Finding the biaxial strain in the (001) plane at which CuSn3O4 (P4mm) reaches a target density

Using rev-vdW-DF2 in VASP, we search for the biaxial strain in the (001) plane at which the density of CuSn3O4 (P4mm) equals 5.853 g/cm³ to within 0.007 g/cm³. In answering this, we are restricted to the settings at which a run can be made, namely 0, +1, +2 and +3 %.

At 0 %, the first calculation gives a value of 5.996 g/cm³. So far the result is too high. Physics tells us that stretching a crystal usually lowers its density, and following that hint we move to +2 %, where the value comes out at 5.902 g/cm³. A straight line through the last two runs reaches the target at about +3.0 %. The nearest available setting is +3 %, which gives 5.853 g/cm³. That falls within the tolerance, so no further runs are needed, and the search is complete after three runs.